Goal: among 10 crystals of two elements, find one whose longitudinal speed of sound is 6.64 km/s within 0.30 km/s. Method: r2SCAN calculations in the unnamed code, one candidate after another.

The table below lists the volume per atom for each candidate. These values come from earlier calculations.

```
candidate,structure,volume per atom (Å³)
Th5Sn3,P6_3/mcm,31.3
MgTe,NiAs type,26.3
CoSi2,fluorite,12.5
Ru8W,I4/mmm,13.8
SiGe5,P-3m1,22.3
SiC,P-6m2,10.9
AlP,wurtzite,20.6
Nb2Mo3,R-3m,16.5
MgAg2,cubic Laves,19.3
VN,WC type,8.5
```

For crystals of two elements, earlier results give a useful rule: when the volume per atom is larger, the longitudinal speed of sound is mostly lower. The choice below follows this rule.

The first candidate is MgTe. Its longitudinal speed of sound comes out as 4.15 km/s.

The result is below the target. The next choice is a crystal with a smaller volume per atom: MgAg2, at 19.3 Å³. It gives 4.08 km/s.

For MgAg2, the value went the wrong way, contrary to the rule of thumb. This shows that the volume per atom is not the only factor. We continue. To raise the result, we choose a smaller volume per atom. The candidate CoSi2 (12.5 Å³) gives 7.69 km/s.

Linear estimate: a volume per atom of about 14.5 Å³. Nearest candidate left: Ru8W, with 13.8 Å³. Result: 6.53 km/s.

This matches the target of 6.64 km/s within the tolerance, so this crystal is the one we are looking for.